**Finding a specified maximum zone-centre phonon frequency without LO shift among crystals that contain arsenic**

Among 12 crystals that contain arsenic, we seek one whose maximum zone-centre phonon frequency without LO shift equals 94.09 cm⁻¹ within 7.00 cm⁻¹. The maximum zone-centre phonon frequency without LO shift is computed with PET-OMAD-S in UPET 0.3.1, for a single candidate per run.

Previous calculations provide the volume per atom of all candidates, and we summarise them in the table that follows.

| candidate | volume per atom (Å³) |
|---|---|
| Rb3As (P6_3/mmc) | 41.79 |
| PdAsSe (P2_13) | 18.76 |
| Al2In4SbAs5 (Cm) | 27.32 |
| AlGa6Sb2As5 (Cm) | 24.30 |
| In7As2N5 (R3m) | 18.51 |
| AlIn2SbAs2 (Cm) | 28.22 |
| AlIn4As5 (Cm) | 27.07 |
| Al3InSb2As2 (P-4m2) | 27.25 |
| Ga5AsP4 (R3m) | 20.60 |
| TiWAsP (Imm2) | 15.18 |
| LiMgAs (Pnma) | 19.54 |
| Al2SbAs (P3m1) | 25.91 |

To guide the choice, we rely on a trend seen in earlier results for crystals that contain arsenic: where the volume per atom is larger, the maximum zone-centre phonon frequency without LO shift is mostly lower. We start with Al2SbAs and obtain a maximum zone-centre phonon frequency without LO shift of 343.93 cm⁻¹. We are above the target and go to a larger volume per atom: the calculation for Rb3As, with a volume per atom of 41.79 Å³, yields 98.19 cm⁻¹. Hence this crystal is the one we set out to find, and the search ends.